### Which of the crystals of space group P-43m that contain sulfur meets the transverse speed of sound requirement

We search 10 crystals of space group P-43m that contain sulfur for a transverse speed of sound of 1.723 km/s within 0.050 km/s, running PET-OMAD-S in UPET on one candidate after another.

Earlier calculations give the mean nearest-neighbour distance of each candidate, as listed below.

```
candidate	mean nearest-neighbour distance (Å)
Cd4Se3S	2.5739
Cd4Te3S	2.6555
Zn3CdS4	2.3534
MgZn3S4	2.3413
Be4Se3S	2.1601
Zn4SO3	2.0326
Zn4SeS3	2.3397
Mg3ZnS4	2.3805
Cd4SeS3	2.5405
Cd3HgS4	2.5257
```

For crystals of space group P-43m that contain sulfur, earlier results link a larger mean nearest-neighbour distance to a lower transverse speed of sound in most cases, and the search follows this trend.

1. The first calculation, for Zn4SO3, returns a transverse speed of sound of 2.489 km/s.
2. Too high. The next choice is Be4Se3S, with a larger mean nearest-neighbour distance of 2.1601 Å, and it returns 3.720 km/s.
3. Be4Se3S breaks the rule of thumb and moves the value away from the target. Other factors besides mean nearest-neighbour distance clearly matter, so the search proceeds. To bring the value down, we pick a crystal with a larger mean nearest-neighbour distance, Cd4Te3S at 2.6555 Å. It gives 1.482 km/s.
4. Fitting a straight line to the last two points gives a mean nearest-neighbour distance of roughly 2.6022 Å. Of the remaining crystals, Cd4Se3S comes closest at 2.5739 Å. It yields 1.629 km/s.
5. A straight line through the last two results puts the target at a mean nearest-neighbour distance of about 2.5217 Å. The closest remaining candidate is Cd3HgS4, at 2.5257 Å, and it gives 1.724 km/s.

The result lies within the tolerance, so this is the crystal we look for, found after five runs.